The search concerned 12 crystals of space group Cm. An estimated Vickers hardness of 6.2 GPa, with a tolerance of 0.1 GPa, was to be found, and the candidates were calculated one at a time at the MACE-MPA-0 level with MACE. The table below gives the volume per atom of each candidate, as obtained in earlier calculations.

\begin{tabular}{lr}
\hline
candidate & volume per atom (Å³) \\
\hline
GaIn5AsN5 & 17.085 \\
GaIn2As3 & 27.751 \\
Al4In2As5P & 24.813 \\
GaB5Sb3As3 & 17.512 \\
Al8In2Sb2As3P5 & 23.998 \\
Al2InSb2As & 29.339 \\
GaIn5As5P & 28.198 \\
AlGaB2N4 & 8.401 \\
AlGa2In3Sb6 & 32.842 \\
GaIn5As3N3 & 21.041 \\
Al2Ga4Sb2AsP3 & 24.106 \\
SiGe4Sn3C2 & 20.878 \\
\hline
\end{tabular}

Among crystals of space group Cm, a larger volume per atom has mostly been found together with a lower estimated Vickers hardness in earlier results. The choice of the next candidate is guided by this.

1. The search was started with Al2InSb2As. Its estimated Vickers hardness was found to be 3.4 GPa.
2. Since the last result was too low, a candidate with a smaller volume per atom was taken. For Al4In2As5P (24.813 Å³), 4.6 GPa was obtained.
3. A linear estimate from the last two results placed the target at a volume per atom of about 18.778 Å³. The nearest candidate left was GaB5Sb3As3 (17.512 Å³), which gave 6.2 GPa.

The target of 6.2 GPa is thus met within the tolerance, and the search is concluded after three runs.